Finding the biaxial strain in the (0001) plane for a target in-plane stress in MgSiAsP (R3m)

The workflow varies the biaxial strain in the (0001) plane for MgSiAsP (R3m). It stops when the calculated in-plane stress is within 0.3 GPa of -1.6 GPa. All runs use PBEsol in VASP. Runs are possible only at the following settings: -3, -1.5, +1.5 and +3 %.

A first calculation is made at +3 %. It returns 2.6 GPa. The value so far is too high. Since more stretching needs more tensile stress, the next setting is taken from the side this points to. That setting is -1.5 %. It gives -1.6 GPa. This meets the tolerance. The workflow ends the search.